Selecting a crystal by minimum direct gap from crystals that contain caesium

The question here is which of 10 crystals that contain caesium has a minimum direct gap of 8.240 eV, within 0.200 eV. I calculated the minimum direct gap for one candidate at a time with G0W0@PBE in VASP 6.6.1. I took the structures from an earlier relaxation with PBE.

The search draws on the known mean atomic mass of each candidate, given in this table.

```
candidate         structure  mean atomic mass (u)
CsLiCrO4              F-43m                 36.55
CsCaF3     cubic perovskite                 46.00
Cs2Se              P6_3/mmc                114.93
CsSbF6                  R-3                 46.08
Cs3Br2Cl              P-6m2                 99.00
CsKF2                P4/mmm                 52.50
CsCl              rock salt                 84.18
Cs5RbBr6               P2/m                102.45
CsF               rock salt                 75.95
Cs2O                   R-3m                 93.94
```

Among crystals that contain caesium, a higher mean atomic mass has mostly gone with a smaller minimum direct gap in earlier results. This guided the choice of candidates. A first calculation for CsCaF3 gave 10.207 eV. The value was too high. CsF has a higher mean atomic mass (75.95 u) and gave 8.379 eV. That places the crystal within the tolerance, and the search among the candidates ended there.